Finding the share of In replaced by Ga that gives In2SeS (P-6m2) the wanted lattice parameter a

At which share of In replaced by Ga does the lattice parameter a of In2SeS (P-6m2) come to 3.697 Å, within 0.010 Å? We answer this with calculations using LDA in CP2K 2026.2. Only the settings 0, 25, 50, 75 and 100 % were available for the calculations.

The search begins at 50 %, with a result of 3.758 Å. The value is above the target. With only one run we cannot tell which direction helps, so we try 0 % as well, which gives 3.900 Å. A linear estimate from the last two runs puts the target near 71 %, so we run at 75 %, the closest setting available, and get 3.691 Å. With this result inside the tolerance, we can stop the search.

To keep track of them, the runs are listed here in the same order in which they were done.

<table>
<tr><th>share replaced (%)</th><th>a (Å)</th></tr>
<tr><td>50</td><td>3.758</td></tr>
<tr><td>0</td><td>3.900</td></tr>
<tr><td>75</td><td>3.691</td></tr>
</table>